**Finding a crystal with a chosen surface energy among films with (101) faces that contain oxygen**

We have 8 films with (101) faces that contain oxygen, and we want to find one with a surface energy of 0.729 J/m², within 0.030 J/m². The surface energy is calculated with PBEsol in Quantum ESPRESSO 7.5, one candidate at a time.

The table below lists the mean nearest-neighbour distance of each candidate, known from earlier calculations.

| candidate | crystal structure | film | mean nearest-neighbour distance (Å) |
|---|---|---|---|
| CuO(101) | P4_2/mmc | 10.1 Å | 1.873 |
| Bi2SO2(101) | I4/mmm | 3.6 Å | 2.264 |
| Bi2SeO2(101) | I4/mmm | 11.1 Å | 2.359 |
| HfWO4(101) | P4/mmm | 5.7 Å | 2.077 |
| ZrO2(101) | P4_2/nmc | 8.8 Å | 2.070 |
| Bi2TeO2(101) | I4/mmm | 7.6 Å | 2.362 |
| GeO2(101) | rutile | 7.3 Å | 1.786 |
| Ba3In2O6(101) | I4/mmm | 4.1 Å | 2.227 |

Earlier calculations on films with (101) faces that contain oxygen show a trend that guides our choice: crystals of this kind with a larger mean nearest-neighbour distance mostly have a lower surface energy. We begin the search with Bi2SeO2(101). The result is 0.521 J/m². Too low, so next comes Bi2SO2(101) with a smaller mean nearest-neighbour distance of 2.264 Å, giving 0.390 J/m². Here the rule of thumb fails: Bi2SO2(101) takes us away from the target. The mean nearest-neighbour distance is a useful guide, but not the only thing that counts. We go on to the next step. Since the value is too low, a crystal with a smaller mean nearest-neighbour distance is chosen next. This is HfWO4(101), with 2.077 Å, and it gives 1.100 J/m². From a straight line through the two most recent results, we aim for a mean nearest-neighbour distance of about 2.175 Å. The nearest candidate left is Ba3In2O6(101), at 2.227 Å, and the calculation gives 0.717 J/m². We can stop here: this crystal meets the target of 0.729 J/m².